Question: at which strain along [001] under uniaxial stress does Fe3Co2Ni7 (Amm2) reach a density of 9.071 g/cm³, to within 0.006 g/cm³? The answer comes from PBEsol calculations run in VASP. Keep in mind that results exist only at -1, 0, +1 and +2 %.

The search begins at −1 %, with a result of 9.151 g/cm³.
The value so far is too high. Since stretching a crystal usually lowers its density, the next setting to try is +1 %, which gives 9.074 g/cm³.
It is within the tolerance, so the search is done after two runs.